Goal: find the biaxial strain in the (001) plane at which the mean nearest-neighbour distance of RbMg2AsSe (I-4m2) reaches 2.6341 Å, within 0.0007 Å. Calculations with PET-OMAD-S+D3(BJ) in UPET 0.3.1 answer this. Runs are possible only at -1.5, -1, -0.5 and 0 %.

Starting at 0 %: 2.6428 Å. Next run: -0.5 %, chosen because the value is too high and stretching a crystal usually moves its atoms apart. It gives 2.6383 Å. A linear estimate from the last two runs points to about -0.97 %. The closest available setting, -1 %, gives 2.6336 Å. Target reached within the tolerance after three runs, so no further runs are needed.